Here the goal is an electronic permittivity of 5.7, to within 0.1, and the candidates are 11 crystals that contain sulfur. Using PBEsol in VASP, we calculate them one at a time. Previous calculations provide a starting point: the minimum direct gap of each candidate, shown here.

| candidate | structure | minimum direct gap (eV) |
|---|---|---|
| MgZn2S3 | P3m1 | 2.258 |
| VCu3SeS3 | R3m | 1.350 |
| ZrSO | P-4m2 | 1.468 |
| SrS2 | I4/mcm | 1.821 |
| AlCuS2 | I-42d | 1.764 |
| Zn2SeS | Pmc2_1 | 1.625 |
| IrSbS | Pca2_1 | 1.473 |
| Mg2CdS3 | I-4m2 | 2.362 |
| Mg3ZnS4 | Cmmm | 1.399 |
| AgCSN | R3m | 2.524 |
| Na2S | P6_3/mmc | 1.700 |

The choice is guided by a pattern seen earlier in crystals that contain sulfur. Those whose minimum direct gap is larger mostly have a lower electronic permittivity. The search begins with VCu3SeS3, giving 7.8. The value lies above the target. A crystal with a larger minimum direct gap should help, so Zn2SeS (1.625 eV) is next, giving 6.6. The last two results, joined by a straight line, reach the target at a minimum direct gap of about 1.831 eV. Among the remaining crystals, SrS2 is nearest with 1.821 eV, giving 5.8. That settles it: this crystal is the one we were after.